The question is which biaxial strain in the (001) plane brings the density of Zr2HfTiO8 (Cmm2) to 6.54 g/cm³, within 0.02 g/cm³. Calculations with PET-OMAD-S+D3(BJ) in UPET answer it. The available settings are -4.5, -3, -1.5 and 0 %. No others can be run.

At 0 %, the first result is 6.27 g/cm³. The value so far is too low. It is known that stretching a crystal usually lowers its density. This points to -3 %. The run there gave 6.53 g/cm³. This is close enough to 6.54 g/cm³. The search is complete.